## Target minimum direct gap for GaInO3 (R32): search over the biaxial strain in the (0001) plane

This section finds the biaxial strain in the (0001) plane that gives GaInO3 (R32) a minimum direct gap of 1.631 eV. The tolerance is 0.005 eV. PBE calculations in Quantum ESPRESSO 7.5 are used. Only the settings -2.25, -1.5, -0.75 and 0 % can be used.

The search begins at 0 %, which gives 1.596 eV. The starting setting was at the edge of the range, and its value is too low. So the search can only move one way. Next is −1.5 %, with a result of 1.665 eV. A linear estimate from the last two runs puts the target near −0.76 %. We run at −0.75 %, the closest setting, and get 1.634 eV. This lies within the tolerance. The search stops here, after three runs.

The following table gives every run in sequence.

| strain (%) | minimum direct gap (eV) |
|---|---|
| 0 | 1.596 |
| −1.5 | 1.665 |
| −0.75 | 1.634 |